# Locating the biaxial strain in the (001) plane at which SrSnO3 (Imma) attains a prescribed band gap

The question here is at which biaxial strain in the (001) plane the band gap of SrSnO3 (Imma) reaches 3.73 eV, within 0.02 eV, and calculations with HSE06@PBE in GPAW are used to answer it. All structures had first been relaxed with PBEsol, and the present calculations were carried out on these relaxed structures. At our disposal are runs at the settings -4.5, -3, -1.5 and 0 % and at no others, and it is within this set that the answer has to be found.

Starting at 0 %, one obtains 3.40 eV.

The search began at an end of the available settings, where the result proved too low. With every remaining option on the opposite side, the natural next step was −3 %, and it produced 3.72 eV. The result falls within the tolerance of the target, and the search is complete after two runs.